### How the strain along [001] under uniaxial stress controls the volume per atom of Ni3PdSi2Ge2 (Pm)

The task is to find the strain along [001] under uniaxial stress at which Ni3PdSi2Ge2 (Pm) has a volume per atom of 13.297 Å³, to within 0.005 Å³, using calculations with PBEsol in VASP. You are limited to the settings 0, +1, +2 and +3 %, and no runs can be made at values in between.

At 0 %, where we start, the calculation gives 13.188 Å³.

Since the value is too low and stretching a crystal usually gives it more volume, there is no need to test settings on the other side. The next run, at +2 %, produces 13.256 Å³.

A linear estimate from the last two runs puts the target at roughly +3.2 %. The nearest setting available is +3 %, which gives 13.297 Å³.

The result is within the accepted tolerance, so we can stop.